### Setting the mean nearest-neighbour distance of InI (Cmcm) by pressure

The aim is the pressure at which the mean nearest-neighbour distance of InI (Cmcm) comes to 3.140 Å, within 0.004 Å. The runs use LDA in GPAW. Only the settings 0, 1, 2, 3 and 4 GPa can be computed.

The search starts at 3 GPa, which gives 3.101 Å. The value so far is too low. Since pressure usually brings the atoms closer together, the next run uses 1 GPa, which gives 3.140 Å. The value falls within the tolerance, and no further runs are needed.